The task was to find, by calculation with LDA in Quantum ESPRESSO 7.5, the biaxial strain in the (001) plane at which KLaTi2O6 (P4/mmm) has a strain normal to the plane of 0.864 % within 0.200 %. Keep in mind that we can run it at -2.4, -1.2, +1.2 and +2.4 %, and at no other setting.

At +2.4 %, the first calculation gave -1.456 %. Up to now the value is too low. It is known that a crystal that is stretched in a plane usually gets thinner across it. Following that, the search moves on to +1.2 %, where the result is -0.776 %. A straight line through the last two runs reaches the target at about -1.7 %. The nearest setting available is -1.2 %, which gave 0.805 %. That meets the target within the tolerance, so there was no need to go further. In all, the search used three runs.